Search over share of As replaced by P for the target shear modulus of LiZnAs (half-Heusler)

The goal is the share of As replaced by P that brings the shear modulus of LiZnAs (half-Heusler) to 54.2 GPa, with a tolerance of 0.5 GPa. The runs use r2SCAN in the unnamed code. The available runs cover 0, 25, 50, 75 and 100 % and no other settings.

The first run, at 100 %, gives 57.3 GPa. Because the first run already sits at an extreme setting and its value is too high, the search can only move in one direction. The next run takes 50 % and yields 51.8 GPa. The last two runs, joined by a straight line, point to roughly 72 %. At 75 %, the nearest available setting, the result is 54.4 GPa. The target of 54.2 GPa is met within the tolerance, so no further run is needed.